Our question concerns AlAs (zinc blende): which pressure yields a band gap of 1.252 eV within 0.006 eV? We proceed by running PBEsol calculations in VASP. Since calculations could be done at 0, 1.5, 3, 4.5 and 6 GPa only, the question must be answered among these values.

A first calculation at 0 GPa yields 1.338 eV.

The first run used a setting at the end of the available range, and its result was too high. Only settings on one side therefore remain, and the next to try is 3 GPa, which gives 1.271 eV.

A straight line through the last two runs reaches the target at about 3.9 GPa. The nearest available setting is 4.5 GPa, which gives 1.239 eV.

The target of 1.252 eV lies between the results for 3 GPa and 4.5 GPa, which are neighbouring settings, but neither result is within the tolerance. The closer of the two is 4.5 GPa, at 1.239 eV. A straight line between them would reach the target at about 3.9 GPa.